Which of 11 bismuth-doped crystals has a substitution energy of 5.0 eV, within 0.2 eV? To find out, the substitution energy is calculated with PET-OMat-S in UPET, one candidate at a time. Previous calculations supply the starting point here, namely the distance to the site's neighbours of each candidate:

| candidate | crystal structure | defect | mean distance to neighbours (Å) |
|---|---|---|---|
| Si3Ge4Sn | P3m1 | Bi-doped, cell of 32 atoms | 2.7086 |
| Si3Ge3N8 | P-6 | Bi-doped, cell of 28 atoms | 2.1395 |
| B5Sb2AsP2 | R3m | Bi-doped, cell of 30 atoms | 2.2884 |
| La3Si2 | P4/mbm | Bi-doped, cell of 30 atoms | 2.8981 |
| Mg2InAgS4 | I-42m | Bi-doped, cell of 40 atoms | 2.7324 |
| SiGe5 | C222_1 | Bi-doped, cell of 24 atoms | 2.7352 |
| Ge2TeSe | R3m | Bi-doped, cell of 28 atoms | 3.0116 |
| TaWMoN3 | R3 | Bi-doped, +0.75% biaxial strain in the (0001) plane, cell of 24 atoms | 2.4520 |
| TaSnS4 | – | Bi-doped, sheet, cell of 36 atoms | 2.7855 |
| Mg3Pb3SeS5 | P3m1 | Bi-doped, cell of 48 atoms | 2.9278 |
| Na3Sn | I4/mmm | Bi-doped, cell of 32 atoms | 3.4286 |

Past results for bismuth-doped crystals suggest that a larger distance to the site's neighbours mostly comes with a lower substitution energy. The search leans on that tendency when picking candidates.

1. The calculation begins with Bi-doped Na3Sn and returns -0.6 eV.
2. Since the value is below the target, the search moves to a crystal with a smaller distance to the site's neighbours, namely Bi-doped B5Sb2AsP2 (2.2884 Å), which gives 1.3 eV.
3. That is too low, so the next candidate should have a smaller distance to the site's neighbours: Bi-doped Si3Ge3N8, with 2.1395 Å. It gives 5.0 eV.

That is within the tolerance, so this crystal is the one the search was looking for, found after three runs.